# Matching a set in-plane stress for AlGa3In2As6 (Cm) by varying the biaxial strain in the (001) plane

The aim is to find the biaxial strain in the (001) plane at which the in-plane stress of AlGa3In2As6 (Cm) reaches 1.6 GPa, to within 0.4 GPa. This is determined from calculations with r2SCAN in VASP 6.6.1. The settings open to calculation are limited to -2.4, -1.2, +1.2 and +2.4 %.

Starting at +2.4 %, the result is 3.4 GPa. At this stage the result is too high. It is known that more stretching needs more tensile stress, so the search moved to -1.2 %, which gave -2.0 GPa. On a linear estimate from the two latest runs, the target lies near +1.2 %. The nearest setting is +1.2 %, giving 1.8 GPa. This meets the target within the tolerance, so the search is complete after three runs.